## Finding the share of As replaced by Sb that gives GaAs (zinc blende) the wanted lattice parameter a

The aim is to find the share of As replaced by Sb at which GaAs (zinc blende) reaches a lattice parameter a of 6.063 Å, to within 0.020 Å. We use PBEsol calculations, run in VASP 6.6.1. We can only run the calculation at 0, 25, 50, 75 and 100 %.

The first run, at 100 %, gives 6.113 Å. A first run at the outermost setting gave a value that was too high. The only way to go from there is toward the other end, so we tried 50 % next and got 5.892 Å. Since the target falls between the runs at 50 % and 100 %, the next run is at 75 %, in between. That gives 6.004 Å. No available setting meets the target. The neighbouring settings 75 % and 100 % bracket 6.063 Å, yet both miss the tolerance. Of the two, 100 % comes closest at 6.113 Å, and linear interpolation puts the target at about 89 %.